Calculations with PBE in VASP 6.6.1 are run on 13 films with (11-20) faces in turn. The aim is an electron affinity of 4.323 eV. The tolerance is 0.090 eV. Each candidate has a band gap from earlier calculations. These values are collected in the following table.

```
candidate           crystal structure    film  band gap (eV)
La3LuO6(11-20)                   P3m1   5.8 Å            2.5
GeSn4C3(11-20)                    R3m   7.5 Å            0.4
AgSbTe2(11-20)                   R-3m   8.7 Å            0.3
Mg4CdS5(11-20)                    R3m   4.1 Å            3.2
KBrO3(11-20)                      R3m  15.1 Å            4.2
ZnCdTeSe(11-20)                   R3m  19.7 Å            1.0
ZnSiN2(11-20)                     R3m   6.2 Å            1.4
BaPbSeS(11-20)                    R3m   4.5 Å            2.4
Al3In2Sb4As(11-20)                R3m   8.9 Å            0.9
BaCaGa4P4(11-20)                P-3m1   3.9 Å            0.7
Al3InP4(11-20)                   P3m1   7.9 Å            1.9
Mg2SeS(11-20)                    P3m1  10.4 Å            3.0
BeTe(11-20)                  wurtzite   8.0 Å            2.4
```

Earlier results cover films with (11-20) faces. They show that a larger band gap mostly comes with a smaller electron affinity. The workflow uses this to pick candidates.

1. Candidate one is Mg4CdS5(11-20). It yields 3.394 eV.
2. The result lies below the target. The search moves to a smaller band gap. The next candidate is Al3InP4(11-20), with 1.9 eV. It yields 3.775 eV.
3. This result is too low. The next candidate therefore has a smaller band gap. It is ZnCdTeSe(11-20), with a band gap of 1.0 eV. Its result is 4.380 eV.

This crystal meets the tolerance. The search among candidates is complete.